Screening crystals of space group R-3c for a chosen refractive index

We search 8 crystals of space group R-3c for one with a refractive index of 1.50, within 0.03. Each candidate is calculated separately with PBE in VASP.

The table lists the minimum direct gap of each candidate from earlier calculations.

| candidate | minimum direct gap (eV) |
|---|---|
| Y2O3 | 4.609 |
| Ca4PdO6 | 1.785 |
| Sr4PdO6 | 1.571 |
| Mg4PdO6 | 1.969 |
| LuBO3 | 5.334 |
| ScF3 | 6.098 |
| InF3 | 3.984 |
| AlF3 | 7.558 |

We use a trend from earlier results for crystals of space group R-3c: where the minimum direct gap is larger, the refractive index is mostly lower.

1. The search begins with Sr4PdO6. The result is 2.23.
2. Since the result is too high, the next candidate has a larger minimum direct gap: ScF3, at 6.098 eV, giving 1.49.

That matches 1.50. The search ends after two runs.